Thickness of a film with (11-20) faces as a handle on the minimum direct gap of BN (wurtzite)

In this exercise, the thickness of a film with (11-20) faces is varied until the minimum direct gap of BN (wurtzite) lies within 0.05 eV of 4.00 eV. The minimum direct gap is calculated with PBEsol in Quantum ESPRESSO. Keep in mind that calculations are possible at 3.8, 5.1, 6.4 and 7.6 Å only.

The search begins at 5.1 Å, which gives 3.85 eV.
Next, to find out which way to move from a value that is too low, we run at 6.4 Å: 3.97 eV.
This result lies within the tolerance, and the search ends here.